The search covers 14 crystals that contain selenium, of which one with a volume per atom of 28.0 Å³, to within 0.5 Å³, is required. Each candidate is calculated individually with PET-OMat-S in UPET. For each candidate, the mean atomic mass is already available and is listed below.

```
candidate,mean atomic mass (u)
Zn6CdTe4Se3 (R3m),89.4
Ge4Se5S3 (C2),65.1
Hg8Te3Se4S (P3m1),146.0
CdCu2GeSe4 (I-42m),78.5
Hg2Sn2TeSe3 (Pmmm),125.4
GaIn3Hg2Se8 (C2),103.4
MnCu2SnSe2S2 (P-42_1m),65.4
LiAgSe (P2_1),64.6
Ge4SeS3 (Cmmm),58.2
SeS3 (Im-3m),43.8
CuGeAsSe (R3m),72.5
Cd2Pb2TeSeS2 (Amm2),113.7
Sb2Se8I (I422),91.1
Pb4Se3S (P-6m2),137.2
```

Earlier results for crystals that contain selenium show that those with a higher mean atomic mass mostly have a larger volume per atom, and this guides the choice of candidates.

The search begins with MnCu2SnSe2S2, whose volume per atom is calculated to be 22.3 Å³. Since the value falls short of the target, the next candidate should have a higher mean atomic mass. The choice falls on GaIn3Hg2Se8 (103.4 u), which gives 29.9 Å³. Drawing a straight line through the two most recent results, the target corresponds to a mean atomic mass of approximately 93.9 u. The closest remaining candidate is Sb2Se8I, at 91.1 u, which gives 30.2 Å³. With Sb2Se8I, the result moves away from the target, in contrast to what the rule of thumb suggests. Since the mean atomic mass is clearly not decisive by itself, the search is continued. Being too high, this value points to a crystal with a lower mean atomic mass. CdCu2GeSe4, with 78.5 u, is calculated next and gives 23.9 Å³. The last two results, joined by a straight line, point to a mean atomic mass of about 86.7 u. This is best matched among the remaining candidates by Zn6CdTe4Se3 (89.4 u), for which the value is 27.8 Å³. Accordingly, this is the crystal that was looked for, and no further candidates need be examined.